We want to find, among 13 crystals of two elements, one with an elastic constant C12 of 315 GPa (within 7 GPa). Each candidate is calculated in turn using MACE-MPA-0 in MACE 0.3.16. Here is the volume per atom for each candidate, taken from earlier calculations:

```
candidate           volume per atom (Å³)
BN (rock salt)                      5.31
VZn3 (Cu3Au type)                  14.05
InSb (CsCl type)                   27.30
TiPt (CsCl type)                   16.13
Fe3Co2 (I4/mmm)                    11.72
GaN (zinc blende)                  11.68
NaCl (rock salt)                   23.31
TiZn (CsCl type)                   15.46
AlAs (zinc blende)                 23.37
TaAg3 (Cu3Au type)                 18.15
NbO2 (P4_2/mnm)                    12.23
OsSi (P2_13)                       13.45
Cd7Sb (P4/mmm)                     23.59
```

Earlier results for crystals of two elements suggest that a larger volume per atom usually goes with a lower elastic constant C12, and we use that to guide the choice.

Starting with Cd7Sb, the calculated elastic constant C12 is 36 GPa. That is too low, so the next candidate should have a smaller volume per atom: BN, with 5.31 Å³. It gives 312 GPa. So this is the one, and the search ends after two runs.